At which biaxial strain in the (0001) plane does the density of ZnCdTe2 (P3m1) come to 5.59 g/cm³, within 0.01 g/cm³? The search answers this with PET-MAD-S 1.6 calculations in UPET. Calculations are available only at -1, -0.5, 0, +0.5 and +1 %.

Run 1 is at 0 % and gives 5.66 g/cm³. A result that is too high calls for a change of setting. The change is chosen because stretching a crystal usually lowers its density. +0.5 % is taken next. It yields 5.62 g/cm³.

A straight line through the last two runs reaches the target at about +0.88 %. The nearest available setting is +1 %. It gives 5.59 g/cm³. The result matches the target of 5.59 g/cm³ within the tolerance. No further run is needed.